Goal: a density of states near the Fermi level of 0.469 states/eV per atom, to within 0.020 states/eV per atom. The candidates are 8 crystals that contain iridium. optB88-vdW calculations in CP2K 2026.2 are run for one at a time. The structures were relaxed beforehand with r2SCAN, a different method. Each candidate comes with a known mean atomic mass:

| candidate | mean atomic mass (u) |
|---|---|
| IrRu (P-3m1) | 146.6 |
| In2Ir (P4/mmm) | 140.6 |
| Al2RhIr (P4/mmm) | 87.3 |
| Al3Ir (P6_3/mmc) | 68.3 |
| IrMo (P-3m1) | 144.1 |
| LaIrGe3 (I4mm) | 109.8 |
| MgIr2Si (Heusler) | 109.2 |
| In2Ir (antifluorite) | 140.6 |

Earlier results for crystals that contain iridium show a trend. Those with a higher mean atomic mass mostly have a higher density of states near the Fermi level. This guides the choice.

We start with In2Ir (antifluorite). The result is 0.495 states/eV per atom. The value is above the target. Next is MgIr2Si, with a lower mean atomic mass of 109.2 u. It gives 0.463 states/eV per atom. The result matches 0.469 states/eV per atom within the tolerance. The search among the crystals stops here.